We vary the biaxial strain in the (100) plane for Cs2SnICl5 (I4mm). The goal is a minimum direct gap of 1.73 eV, within 0.01 eV. The calculations use PBE in VASP 6.6.1. Settings in between cannot be run. The allowed settings are -1.5, 0, +1.5 and +3 %.

A first run at +3 % gives 1.78 eV.

The first run used the setting at one end of the range, and its result was too high. Only settings on one side of it are left. The next run uses 0 %. It gives 1.69 eV.

A straight line through the last two runs reaches the target at about +1.3 %. The nearest available setting is +1.5 %. It gives 1.73 eV.

The tolerance is met. The search took three runs in total.